Using GPAW with PBEsol, we calculate the ionisation energy of one candidate at a time until one of the 13 films that contain aluminium comes within 0.1 eV of 5.6 eV.

From earlier calculations we already know the band gap of every candidate. These values are collected in the following table.

```
candidate,crystal structure,film,band gap (eV)
Ga3AlAs4(11-20),P3m1,6.0 Å,0.82
Al3In2AsP4(100),Imm2,8.0 Å,1.31
AlAs(110),zinc blende,6.1 Å,0.23
Al2O3(0001),R-3c,10.8 Å,4.86
AlBP2(11-20),R3m,3.5 Å,1.54
Al4N3F3(100),C2,16.2 Å,1.68
Al5InAs3P3(010),Cm,12.0 Å,0.99
AlP(11-20),wurtzite,9.7 Å,1.80
Al2GaSb3(010),Cm,13.0 Å,0.54
AlGeP(11-20),P3m1,9.8 Å,0.32
Al2PN(11-20),P3m1,5.2 Å,1.38
Al4SbAs2P(010),Cm,10.2 Å,0.60
AlCoO3(0001),R-3,4.3 Å,0.91
```

Among films that contain aluminium, a larger band gap has mostly gone with a higher ionisation energy in earlier results. This tells us where to look first.

1. The first candidate is Ga3AlAs4(11-20), and its ionisation energy comes out as 5.4 eV.
2. Since we are below the target, we move to a larger band gap. The candidate is Al3In2AsP4(100) (1.31 eV), and it gives 5.6 eV.

So this crystal fits the target within the tolerance, and we stop here.